Finding a crystal with a set density among crystals that contain oxygen

One of 9 crystals that contain oxygen is wanted whose density is 4.142 g/cm³ within 0.100 g/cm³. The density comes from optB88-vdW runs in SIESTA, one crystal per run.

The mean atomic mass of each candidate, known beforehand, is listed below.

<table>
<tr><th>candidate</th><th>mean atomic mass (u)</th></tr>
<tr><td>ZrHfTi2O8 (I-4)</td><td>41.12</td></tr>
<tr><td>TaPbO3 (cubic perovskite)</td><td>87.23</td></tr>
<tr><td>TaSbO5 (I4mm)</td><td>54.67</td></tr>
<tr><td>LaNbO4 (C2/c)</td><td>49.30</td></tr>
<tr><td>LuAlO3 (R32)</td><td>49.99</td></tr>
<tr><td>V2AgSbO6 (R3)</td><td>42.75</td></tr>
<tr><td>TiSi3O8 (P2/m)</td><td>21.68</td></tr>
<tr><td>SnO2 (P4_2/mnm)</td><td>50.24</td></tr>
<tr><td>ScTi2CuO6 (I-42m)</td><td>30.02</td></tr>
</table>

The mean atomic mass serves as a guide here, since earlier results for crystals that contain oxygen show that a higher mean atomic mass mostly comes with a higher density.

The calculation for LuAlO3, the first candidate, yields 7.327 g/cm³.

Above the target. Next is TiSi3O8, whose mean atomic mass is lower at 21.68 u, with a result of 4.139 g/cm³.

That is the crystal sought. Search complete after two runs.